## Search over biaxial strain in the (0001) plane for a chosen strain normal to the plane in SiO2 (P6_422)

This section records a search for the biaxial strain in the (0001) plane that brings the strain normal to the plane of SiO2 (P6_422) to 1.40 %, with a tolerance of 0.20 %. All runs use PET-MAD-S 1.6 in UPET. Calculations are available only at the following settings: -1.6, -0.8, +0.8 and +1.6 %.

Starting at +0.8 %, the result is -0.96 %.

It is known that a crystal that is stretched in a plane usually gets thinner across it. With the current value too low, the next run therefore uses -0.8 % and returns 0.94 %.

This is closer, but not yet close enough, so -1.6 % is tried next, further in the same direction. It gives 1.88 %.

Here the search finishes with no setting inside the tolerance. The results for -1.6 % and -0.8 %, which sit next to each other among the available settings, bracket the target of 1.40 %. The nearest result is that of -0.8 %, 0.94 %, and a linear estimate puts the target at about -1.19 %.